We look for a crystal among 11 point defects in crystals that contain zinc with a substitution energy of 0.525 eV. A result within 0.100 eV counts. Each candidate is calculated on its own with SevenNet-l3i5+D3(BJ) in SevenNet 0.13.0. For each candidate, the change in volume per atom is already known from earlier calculations. The table shows these values.

| candidate | crystal structure | defect | change in volume (%) |
|---|---|---|---|
| ZnCl2 | P4_2/nmc | Sb-doped, cell of 24 atoms | 4.36 |
| Cu2ZnSnS4 | I-42m | Mn-doped, cell of 32 atoms | 1.33 |
| InGaZnO4 | R3m | Cd-doped, cell of 28 atoms | 3.55 |
| Cu2ZnSnSe4 | I-4 | Ga-doped, cell of 32 atoms | -1.61 |
| MgZnGe2O6 | R3 | F-doped, cell of 40 atoms | 1.57 |
| MgZn3O4 | R-3m | F-doped, cell of 32 atoms | 2.11 |
| Cs4ZnCl6 | Im-3m | Br-doped, cell of 33 atoms | 0.99 |
| ZnCd3S4 | P3m1 | Sb-doped, −2.4% biaxial strain in the (0001) plane, cell of 32 atoms | 0.97 |
| ZnSe2 | Pa-3 | Br-doped, cell of 24 atoms | 0.70 |
| Zn4Be2Se3S3 | Cm | Cl-doped, cell of 36 atoms | 0.98 |
| ZnSn3O4 | Pmm2 | F-doped, cell of 32 atoms | 0.15 |

The choice was guided by earlier results for point defects in crystals that contain zinc. In that group, those with a larger change in volume per atom mostly have a higher substitution energy. We start with Br-doped Cs4ZnCl6. The result is 0.179 eV. That value is too low. We move to a larger change in volume per atom and take Mn-doped Cu2ZnSnS4, whose change in volume per atom is 1.33 %. The result is -0.511 eV. Mn-doped Cu2ZnSnS4 did not behave as expected. Its result is further from the target. This shows that change in volume per atom is not the only factor. We keep searching. Since the result is too low, we look for a larger change in volume per atom. F-doped MgZn3O4 has 2.11 %. Its result is 0.463 eV. It meets the target within the tolerance. The search needed three runs to find this crystal.